### Finding the biaxial strain in the (001) plane at which W (bcc) reaches a target mean nearest-neighbour distance

Calculations with spline MEAM in LAMMPS are used to determine the biaxial strain in the (001) plane at which the mean nearest-neighbour distance of W (bcc) equals 2.743 Å, within a tolerance of 0.003 Å. The setup permits calculations at -3, -1.5, 0, +1.5 and +3 %, and no other values can be chosen.

A first calculation is made at 0 %. The result is 2.761 Å. Because the current value is too high and stretching a crystal usually moves its atoms apart, the setting is moved accordingly. The run at -1.5 % gives 2.745 Å. With this value the target of 2.743 Å is met within the tolerance, and the search is finished.